**Tuning the ionisation energy of WMo3S8 (single layer) by biaxial strain in its plane**

At which biaxial strain in its plane does the ionisation energy of WMo3S8 (single layer) reach 5.673 eV, within 0.010 eV? PBEsol calculations in PySCF 2.15.1 are used to find out. All structures were taken from an earlier relaxation with PBE. The accessible settings are limited to 0, +0.8, +1.6 and +3.2 %.

Starting from 0 % gives 5.792 eV.

Too high a value from the first run, made at the outermost setting, leaves one side to search. Running +0.8 % next yields 5.731 eV.

A linear estimate from the last two points gives about +1.56 %. The closest setting available, +1.6 %, gives 5.676 eV.

This meets the target within the tolerance, which ends the search.